Using GPAW with PBEsol, we search for the share of Br replaced by I at which the band gap of CsKAgBiBr6 (F-43m) comes to 1.04 eV within 0.02 eV. Runs can be carried out at 0, 33.3, 66.7, 83.3 and 100 % but not in between or beyond these settings.

Our first run is at 33.3 % and gives 0.81 eV. That falls short of the target, but with one point we cannot say which way to move. A run at 0 % gives 1.05 eV. With 1.05 eV at 0 %, the target of 1.04 eV is reached, after two runs.